At which biaxial strain in the (001) plane does the volume per atom of Ge2Bi2Te5 (Cm) come to 34.0 Å³? The answer is found by calculations with PBE in GPAW 26.7.0. A deviation of up to 0.1 Å³ is accepted. Runs are possible only at the following settings: -0.8, 0, +0.8 and +1.6 %.

The first run is at 0 %. It gives 33.5 Å³. The value so far is too low. Since stretching a crystal usually gives it more volume, the next setting is taken from the side this points to. That setting is +0.8 %. It gives 34.0 Å³. The result is close enough to the target. The search finishes after two runs.